The question is at which shear strain between [110] and [001] the mean nearest-neighbour distance of Cu2ZnSnSe4 (I-42m) reaches 2.439 Å, within 0.001 Å. I answered it with r2SCAN calculations in VASP. The settings available to me are 0, +2.25, +4.5 and +6.75 %, and nothing in between.

The first run, at +6.75 %, gives 2.430 Å. My first run sat at the very end of the available settings. Its value came out too low. So the search can only move in one direction. I ran +2.25 % next. The result is 2.435 Å.

From the last two runs, a linear estimate gives about -1.4 %. The closest available choice is 0 %. The result there is 2.439 Å. That is within the tolerance, so the search stops here.